### Screening crystals of four elements for a wanted minimum direct gap

Goal: among 10 crystals of four elements, find one with a minimum direct gap of 1.08 eV (tolerance 0.08 eV). Each candidate is calculated separately in VASP at the PBEsol level.

Candidates with their known mean atomic mass:

```
candidate  structure  mean atomic mass (u)
Sc2TaNbO8       Immm                    41
Si2GeSnO8         P2                    31
ZrTiGe2O6       I4mm                    38
YCuSO            R3m                    50
ZnBePbSe3       P3m1                    86
Mg2CdSnO4       I4mm                    43
Rb2KNbO8       I-42m                    36
Y2ScAlN4        R-3m                    38
LiHC2O2          P-1                    11
Y2WSiO8          I-4                    43
```

Among crystals of four elements, a higher mean atomic mass mostly goes with a smaller minimum direct gap, according to earlier results. The choice follows this.

Starting with LiHC2O2, the minimum direct gap comes out at 3.22 eV. The result is above target. Next comes YCuSO, whose mean atomic mass is higher at 50 u, and it gives 1.05 eV. This crystal fits the target, and the search ends after two runs.